The aim of this search is to find the pressure at which the volume per atom of SiO2 (P3_221) reaches 10.92 Å³, within 0.07 Å³. The question is answered with non-SCC DFTB calculations in DFTB+ 25.1. It should be kept in mind that the runs are restricted to the settings 0, 1.5, 3 and 4.5 GPa.

The initial run is made at 0 GPa and gives 12.30 Å³. Pressure lowers the volume per atom, as is known from physics. With the current value too high, this fixes the side on which the next setting lies, and 3 GPa was therefore run. Its result was 11.26 Å³.

The last two runs define a straight line that crosses the target at about 4.0 GPa. Of the available settings, 4.5 GPa is closest, and it yields 10.94 Å³. This result lies close enough to the target, so no further runs are needed.

The following table gathers the runs described above and gives them in the order in which they were done.

```
pressure (GPa),volume per atom (Å³)
0,12.30
3,11.26
4.5,10.94
```